Here is the question. Which of these 13 crystals of three elements has a transverse speed of sound of 2.13 km/s, within 0.10 km/s? We calculate the transverse speed of sound one candidate at a time, with PET-MAD-S 1.6 in UPET.

First, the known values. Earlier calculations give each candidate's volume per atom, as listed here.

```
candidate	volume per atom (Å³)
ZrWC (P3m1)	14.28
LiIn2Pt (Heusler)	17.49
Si3As3N (P6_3/m)	20.51
Ta2MoN3 (P-6m2)	10.55
Cs3RbF4 (Pm-3m)	26.15
CsKSe3 (Cmc2_1)	34.95
NbMoN2 (P-3m1)	10.42
GaAgSe2 (I-42d)	24.87
Si4GeSn (C222)	22.82
Zr4GeAs7 (Pm)	19.26
HfRhSi (P-62m)	15.53
ScInN2 (P2/m)	11.93
Sr2AuP (Heusler)	26.37
```

We can lean on earlier results for crystals of three elements. In those, the transverse speed of sound is mostly lower where the volume per atom is larger. So we pick candidates with that in mind. The search begins with Ta2MoN3. Its transverse speed of sound is 3.57 km/s. The result is too high, so the next volume per atom should be larger. Si3As3N has 20.51 Å³. It gives 3.20 km/s. Above target. We go to Sr2AuP, with its larger volume per atom of 26.37 Å³, and get 2.11 km/s. That result falls inside the tolerance. The search ends here with this crystal, after three runs.